## Search among crystals of space group Cm for a target band gap

Target: a band gap of 1.384 eV, within 0.100 eV. Candidates: 15 crystals of space group Cm. Method: PBEsol0 in VASP 6.6.1, one candidate per run. All calculations start from structures relaxed earlier with PBEsol.

The mean atomic mass of every candidate is already known and is listed below.

```
candidate      mean atomic mass (u)
Na2HgSnSe3S                      79
Zn4CdTeS4                        63
Al7As2P3N2                       33
AlGaInP3                         51
AlIn2BP4                         49
Na3LiGe8N12                      34
Al2In6Sb7As                     104
Zn4TeSe2S                        72
BaSrTi2O6                        42
Cd5HgTe3Se3                     115
HfSnPb4Sb2O13                    75
MnCdSe2                          81
Zn2SeS                           60
ZrTi2Pb3O9                       64
NaLiAlCoO4                       22
```

For crystals of space group Cm, earlier results link a higher mean atomic mass to a smaller band gap in most cases. Candidates are chosen with this in mind. Run 1: Zn4CdTeS4, with a band gap of 1.728 eV. Too high. A crystal with a higher mean atomic mass is chosen, Zn4TeSe2S (72 u), and gives 2.460 eV. The result for Zn4TeSe2S runs against the expected trend. The mean atomic mass does not fully determine the outcome. Further candidates follow. Since the value is above the target, the search moves to a higher mean atomic mass. Al2In6Sb7As, at 104 u, yields 1.370 eV. The crystal meets the criterion, so no further candidate is needed. Total: three runs.